**Search of films that contain germanium for a given work function**

Goal: among 12 films that contain germanium, find one with a work function of 3.905 eV, within 0.040 eV. Work function is calculated one candidate at a time with r2SCAN in the unnamed code. Mean nearest-neighbour distance of the candidates, from earlier calculations:

| candidate | crystal structure | film | mean nearest-neighbour distance (Å) |
|---|---|---|---|
| ZrTiSi2Ge2(100) | C2 | 10.9 Å | 2.5749 |
| BaPdSiGe2(100) | I4mm | 6.8 Å | 2.6839 |
| PtGe(010) | – | 7 Å, Pt at the surface | 2.4604 |
| SrAlGe(11-20) | – | 11 Å, Al at the surface | 2.7588 |
| Ta18Al19Ge2(10-11) | – | 13 Å, Ge at the surface | 2.6311 |
| ReGe2(100) | C2/m | 4.0 Å | 2.4963 |
| TiGe2(100) | Fddd | 11.2 Å | 2.5364 |
| CaNiGe(100) | P4/nmm | 8.3 Å | 2.4981 |
| ThRu2Ge2(100) | I4/mmm | 6.4 Å | 2.5589 |
| LaCuAuGe2(100) | I-4m2 | 10.7 Å | 2.6453 |
| W2MoSi5Ge(010) | Cm | 6.8 Å | 2.5356 |
| TiPdGe(10-10) | P-62m | 7.6 Å | 2.5442 |

Earlier results for films that contain germanium show that a larger mean nearest-neighbour distance mostly comes with a smaller work function. This guides the choice of candidate.

1. Starting with TiPdGe(10-10), the work function comes out as 4.338 eV.
2. Result too high. Next candidate Ta18Al19Ge2(10-11), mean nearest-neighbour distance 2.6311 Å, larger than before. Result 3.913 eV.

This crystal meets the target within tolerance. The search stops here.